The task is to find, among 13 crystals of space group I-4m2, one whose density equals 16.0 g/cm³ within 0.2 g/cm³. Each candidate is calculated in turn with VASP at the PBEsol level. Known values of the mean atomic mass are given for all candidates in the following table.

| candidate | mean atomic mass (u) |
|---|---|
| LuYP2O8 | 37.8 |
| W4SN | 130.2 |
| Ga2InSb2N | 85.3 |
| ZnCr4CuO8 | 33.2 |
| MgCu2SeS2 | 49.1 |
| YSc2InN4 | 43.7 |
| ZrHfSi2Se8 | 79.8 |
| ScGeSbS4 | 52.5 |
| BeHg2Te2Se | 124.1 |
| Sn5TeSe4 | 103.7 |
| Si5Ge2C3 | 32.2 |
| Zn2CdS3 | 56.6 |
| Zn2BiSbN4 | 64.7 |

In earlier results for crystals of space group I-4m2, the mean atomic mass and the density mostly rise together: a higher mean atomic mass is accompanied by a higher density. The choice of candidates follows this trend.

The search is begun with BeHg2Te2Se, for which 7.3 g/cm³ is obtained. Too low a value calls for a higher mean atomic mass, and W4SN, with 130.2 u, is calculated next, yielding 15.9 g/cm³. The search is ended here, since this crystal is the one sought. It was found after two runs.